Which of the crystals that contain oxygen has the wanted density

Problem: find a crystal among 10 crystals that contain oxygen with a density of 5.753 g/cm³, within 0.100 g/cm³. Method: calculate the density with SCAN in GPAW, candidate by candidate. The mean atomic mass of every candidate is already known and is listed below.

| candidate | mean atomic mass (u) |
|---|---|
| ZnO (zinc blende) | 41 |
| MgO (zinc blende) | 20 |
| LaAlO3 (cubic perovskite) | 43 |
| CsKHfH6O6 (R3) | 30 |
| LuY2ScO6 (P-6m2) | 49 |
| LiAlO2 (P3m1) | 16 |
| Zr2Si2SO7 (Cm) | 32 |
| SnSiO4 (Cmmm) | 35 |
| GeC3O8 (C2) | 20 |
| HfGeO3 (cubic perovskite) | 60 |

In crystals that contain oxygen, as earlier results show, the density is mostly higher where the mean atomic mass is higher. This points to which candidate to take.

For the first candidate, HfGeO3, the calculation gives 7.360 g/cm³.

The value exceeds the target, which points to a crystal with a lower mean atomic mass. LaAlO3 has 43 u, and its calculation gives 6.519 g/cm³.

A linear estimate based on the last two results points to a mean atomic mass of about 28 u. We take CsKHfH6O6, whose mean atomic mass of 30 u is closest among those left, and get 4.284 g/cm³.

A straight line through the last two results puts the target at a mean atomic mass of about 39 u. Among the remaining candidates, ZnO comes nearest, with 41 u, and gives 5.765 g/cm³.

This is the crystal we were looking for, so the search ends here.